We searched for the biaxial strain in the (001) plane that gave Ag5Cl4F (I4/mmm) a volume per atom of 20.56 Å³, within 0.05 Å³. The calculations used PET-OMAD-S in UPET 0.3.1. The available settings were -1.2, 0, +1.2 and +2.4 %. No others could be used.

At 0 %, the first run gave 20.40 Å³.

We had a value that was too low. The physics was clear: stretching a crystal usually gives it more volume. So +1.2 % came next. Its result was 20.67 Å³.

No setting met the tolerance. The target of 20.56 Å³ lay between the results of two neighbouring settings, 0 % and +1.2 %. Of the two, +1.2 % came closer, with 20.67 Å³. Joining the two results by a straight line gave about +0.7 % for the target.